**A target shear modulus among crystals of space group Imm2**

Goal: among 12 crystals of space group Imm2, find one whose shear modulus is 85.92 GPa within 5.00 GPa. Method: PBEsol calculations in the unnamed code, one candidate after another.

The following table gives the formation energy of the candidates, taken from earlier calculations.

| candidate | formation energy (eV/atom) |
|---|---|
| Zr3Mn3Ir3Si2Ge | −0.527 |
| MgZn4S5 | −0.941 |
| In5As2P3 | −0.200 |
| Hg3TeSeS | −0.166 |
| TiMo3N2 | −0.730 |
| Ga5As4P | −0.331 |
| GeSn2Pb2 | 0.194 |
| Al5Sb3As2 | −0.228 |
| Zn4CdTe4Se | −0.439 |
| Ga5As2P3 | −0.366 |
| YSc3InN5 | −1.527 |
| Al5As2P3 | −0.518 |

The choice is guided by earlier results for crystals of space group Imm2. In these, the crystals with a higher formation energy mostly have a lower shear modulus.

1. Starting with Al5As2P3, we obtain 43.20 GPa.
2. This is too low, so the next candidate should have a lower formation energy. We take TiMo3N2, whose formation energy is −0.730 eV/atom. It gives 156.09 GPa.
3. Linear estimate from the last two results: formation energy about −0.598 eV/atom. The nearest remaining candidate, Zr3Mn3Ir3Si2Ge at −0.527 eV/atom, gives 82.90 GPa.

This matches the target of 85.92 GPa within the tolerance, so this crystal is the one we are looking for.